### Searching films with (11-20) faces for a target ionisation energy

Among 9 films with (11-20) faces, we search for an ionisation energy of 4.55 eV, with a tolerance of 0.08 eV. The ionisation energy is calculated for one candidate after another, with PBE0@PBE in GPAW 26.7.0. The relaxation of the structures was done beforehand, with r2SCAN.

For each candidate, the band gap is already known from earlier calculations. The table shows these values.

```
candidate         crystal structure    film  band gap (eV)
Ga3AlAs4(11-20)                P3m1   4.0 Å           3.27
Ca2PI(11-20)                   R-3m  17.2 Å           3.01
CdTe(11-20)                wurtzite  11.5 Å           2.81
ZnCdTe2(11-20)                 P3m1  13.3 Å           2.86
NaSnP(11-20)                 P6_3mc   3.9 Å           2.07
Cd2TeSe(11-20)                 P3m1   6.7 Å           3.08
Ba2TlPCl2(11-20)              P-6m2   6.6 Å           1.49
InAlSb2(11-20)                 P3m1   6.7 Å           1.71
RbBrO3(11-20)                   R3m   6.1 Å           6.85
```

Earlier results for films with (11-20) faces show a trend. Those with a larger band gap mostly have a higher ionisation energy. I used this to choose the next candidate.

Our first candidate is RbBrO3(11-20), with a calculated ionisation energy of 8.08 eV. The result is above the target. The next candidate should have a smaller band gap. We choose CdTe(11-20), at 2.81 eV. It gives 6.18 eV. That value is too high. We move to a smaller band gap and take Ba2TlPCl2(11-20), whose band gap is 1.49 eV. The result is 3.41 eV. A straight line through the last two results puts the target at a band gap of about 2.03 eV. Of the crystals left, NaSnP(11-20) comes closest, at 2.07 eV. It gives 4.53 eV. This result is within the tolerance, so the search is over. This is the crystal we wanted.